**Screening crystals of three elements by band gap**

Question: which of 11 crystals of three elements has a band gap of 2.65 eV, within 0.10 eV? The band gap is calculated with AM05 in Quantum ESPRESSO, one candidate at a time. The table lists the known mean atomic mass of each candidate.

| candidate | structure | mean atomic mass (u) |
|---|---|---|
| LaAl2Ge2 | P-3m1 | 67.6 |
| Al2InP3 | P3m1 | 43.6 |
| Li4SO | P4/mmm | 12.6 |
| CaLiP | P-62m | 26.0 |
| Ca3SbAs | Pm-3m | 63.4 |
| PbZrO3 | P4mm | 69.3 |
| Zn2TeS | R3m | 72.6 |
| ZrPdSi | half-Heusler | 75.2 |
| ScAl3N4 | P-43m | 22.7 |
| TiTaN2 | P-3m1 | 64.2 |
| TaNbRu2 | P4/mmm | 119.0 |

For crystals of three elements, a higher mean atomic mass has mostly gone with a smaller band gap in earlier results, and the choice follows this. The search starts with ZrPdSi, which gives 0.81 eV. Since the value is too low, the next candidate has a lower mean atomic mass: CaLiP, with 26.0 u. Result: 1.29 eV. The value falls short of the target, so the choice moves to a lower mean atomic mass. Li4SO (12.6 u) gives 2.70 eV. This matches the target of 2.65 eV, so this crystal is the one sought. The search ends after three runs.